Calculations with PET-OMAD-S in UPET 0.3.1 determine at which pressure the lattice parameter a of RbBr (rock salt) reaches 6.40 Å within 0.02 Å. The accessible settings are limited to 0, 1.5, 3 and 4.5 GPa.

A first run at 1.5 GPa gives 6.65 Å. The current value is too high, and pressure usually shortens the lattice parameters. Accordingly, 3 GPa is tried next and yields 6.51 Å. From a straight line through the last two results, the target lies at about 4.2 GPa. We run at 4.5 GPa, the nearest setting available, and obtain 6.41 Å. This meets the target within tolerance, which ends the search.